## The biaxial strain in the (0001) plane at which GeSnTe2 (R-3m) attains a given maximum zone-centre phonon frequency without LO shift

At what biaxial strain in the (0001) plane does the maximum zone-centre phonon frequency without LO shift of GeSnTe2 (R-3m) come to 144.2 cm⁻¹, within 0.5 cm⁻¹? This is settled by calculations with LDA in SIESTA 5.4.2. Calculations are available only at 0, +1.2, +2.4 and +3.6 %.

The initial run at 0 % yields 148.1 cm⁻¹. The first run, at the extreme end of the available settings, gives a value above the target, so only the settings on one side remain. The next is +1.2 %, which gives 143.9 cm⁻¹. This is close enough to the target, and two runs suffice. Interpolation between the runs puts exactly 144.2 cm⁻¹ at about +1.11 %.